At what pressure does the lattice parameter a of ScAl3N4 (Pm-3m) reach 4.1681 Å, to within 0.0040 Å? We answer this with calculations using MACE-MPA-0+D3(BJ) in MACE. The choice is restricted to 0, 4, 8 and 12 GPa, since these are the only settings at which a run can be made.

We begin at 0 GPa and obtain 4.1906 Å. So far the value is too high. Physics gives a clear hint here: pressure usually shortens the lattice parameters. Following that hint, we move to 8 GPa and obtain 4.1423 Å. By a straight-line estimate from the two latest runs, we need about 3.7 GPa. The closest setting is 4 GPa, which gives 4.1658 Å. The search is finished, since this value is close enough to 4.1681 Å. It took three runs.